### Screening crystals of space group R3m by effective electron mass

We search 15 crystals of space group R3m for one with an effective electron mass of 0.319 mₑ, within 0.010 mₑ. One candidate at a time is calculated with r2SCAN+D4 in the unnamed code.

The following table gives the minimum direct gap of the candidates, taken from earlier calculations.

```
candidate   minimum direct gap (eV)
Li4CuAgSb2                     0.92
RbLiBrCl                       4.99
Ga2In5P7                       1.00
Zn2Cd2SeS3                     1.65
Bi2Te3                         0.62
Al4GaAsP4                      2.31
In2SeS                         1.03
AgBiPI                         1.34
In2TeSe                        0.61
RbLiBrF                        4.86
Al4BiSbAs2                     0.35
BiSbSe3                        0.44
CuHClF                         1.46
Zn5SeS4                        2.20
Al2AsP                         2.62
```

To decide which candidate to try, we use what is known about crystals of space group R3m. Earlier results show that those with a larger minimum direct gap mostly have a larger effective electron mass.

The first candidate is Zn2Cd2SeS3. Its effective electron mass comes out as 0.159 mₑ.

The value is short of the target, so a crystal with a larger minimum direct gap comes next. For Al2AsP, with 2.62 eV, the result is 0.320 mₑ.

The result lies within the tolerance around the target, which makes this crystal the answer to the search.